Among 9 crystals that contain gallium, we are looking for one whose Young's modulus is 151.3 GPa, to within 4.0 GPa. Each candidate is calculated in turn with PBE in the unnamed plane-wave code. Here are the values of mean nearest-neighbour distance for the candidates, known from earlier calculations.

<table>
<tr><th>candidate</th><th>structure</th><th>mean nearest-neighbour distance (Å)</th></tr>
<tr><td>GaInS2</td><td>P4/mmm</td><td>2.7336</td></tr>
<tr><td>ScGa3O6</td><td>R3</td><td>1.9635</td></tr>
<tr><td>AlGa4Sb5</td><td>I-4m2</td><td>2.6918</td></tr>
<tr><td>MgGa2P2</td><td>R-3m</td><td>2.4957</td></tr>
<tr><td>Ga6As3PN2</td><td>P31m</td><td>2.1800</td></tr>
<tr><td>Y3GaO6</td><td>R3</td><td>2.1142</td></tr>
<tr><td>LuGaO3</td><td>R3c</td><td>2.0077</td></tr>
<tr><td>Ga6P5N</td><td>P31m</td><td>2.2121</td></tr>
<tr><td>Al2GaSb2As</td><td>Imm2</td><td>2.5596</td></tr>
</table>

Earlier results for crystals that contain gallium show that those with a larger mean nearest-neighbour distance mostly have a lower Young's modulus. We use this to guide the choice among the candidates.

1. We begin with Ga6P5N, which gives 135.9 GPa.
2. That is too low, so next we take a crystal with a smaller mean nearest-neighbour distance: Y3GaO6, whose mean nearest-neighbour distance is 2.1142 Å. It gives 152.4 GPa.

This is the crystal that meets the target, found after two runs.